At which biaxial strain in the (0001) plane does the volume per atom of Cs6Cl4O (R-3c) come to 41.669 Å³, to within 0.100 Å³? We answer this question with PBE calculations in VASP. The search is restricted to the settings at which runs can be performed, namely -2, -1, 0, +1 and +2 %.

The first run, at −2 %, gives 39.837 Å³. As the value found so far is too low and stretching a crystal usually gives it more volume, the search continues with 0 %. The result at this setting is 41.008 Å³. A linear estimate from the last two results places the target near +1.1 %. We therefore run at +1 %, the nearest setting available, and obtain 41.605 Å³. This agrees with the target within the tolerance, and the search concludes.

For reference, the table below lists every run described above, in the order in which it was made.

| strain (%) | volume per atom (Å³) |
|---|---|
| −2 | 39.837 |
| 0 | 41.008 |
| 1 | 41.605 |